We look for the shear strain between [001] and [110] at which TaMo (CsCl type) has a Fermi velocity of 7.808 ×10⁵ m/s, within 0.005 ×10⁵ m/s. The runs use rSCAN in GPAW 26.7.0. The calculations are restricted to the settings 0, +1.8, +3.6 and +5.4 %.

The first run, at 0 %, gives 7.713 ×10⁵ m/s.

The first run used a setting at one end of the range, and its value was too low. Only settings on one side remain, so the next run uses +3.6 %. It gives 7.767 ×10⁵ m/s.

From the last two runs, a straight line puts the target near +6.3 %. Taking the closest setting, +5.4 %, gives 7.806 ×10⁵ m/s.

This meets the target 7.808 ×10⁵ m/s within the tolerance. The search ends, having taken three runs.